Screening crystals of three elements for a target Debye temperature

Which of 15 crystals of three elements has a Debye temperature of 535 K, within 20 K, is determined by calculating the Debye temperature of one candidate at a time with PBEsol in VASP. Earlier calculations give the following values of volume per atom for the candidates.

| candidate | structure | volume per atom (Å³) |
|---|---|---|
| Li2MgSn | P6_3/mmc | 21.26 |
| CaWO4 | I4_1/a | 12.84 |
| CaNi2As2 | I4/mmm | 16.06 |
| LuTi3N4 | Pm-3m | 10.21 |
| CdAg2Au | P-3m1 | 17.41 |
| Zn4SeO3 | P-43m | 14.03 |
| SrMnO3 | cubic perovskite | 10.89 |
| LaClO | P4/nmm | 18.89 |
| Al2TeC | P-4m2 | 18.65 |
| Ru2SiGe | P2_1 | 13.50 |
| Sr2BrN | R-3m | 23.88 |
| Ti2TaAl5 | P4/mmm | 15.76 |
| Hg3PbSe4 | P-43m | 31.34 |
| HfNb2N3 | I4/mmm | 10.83 |
| Na4HCl3 | Pm-3m | 20.83 |

Among crystals of three elements, a larger volume per atom has in earlier results mostly gone with a lower Debye temperature, and the choice is made accordingly.

The search begins with CaNi2As2, which gives 350 K. The result is too low. The next candidate therefore has a smaller volume per atom: LuTi3N4, at 10.21 Å³, which gives 746 K. The last two results, taken on a straight line, reach the target at a volume per atom of approximately 13.33 Å³. The candidate closest to this value is Ru2SiGe (13.50 Å³), for which the result is 455 K. From the last two results, a linear estimate locates the target at a volume per atom of about 12.60 Å³. CaWO4, at 12.84 Å³, is the closest candidate left and gives 307 K. The result for CaWO4 moved away from the target, contrary to the rule of thumb, so the volume per atom alone does not determine the outcome. The search continues. With the value too low, the next choice is HfNb2N3, whose volume per atom of 10.83 Å³ is smaller. The calculation gives 541 K. With this result the target of 535 K is met within the tolerance, and the search among the crystals ends here.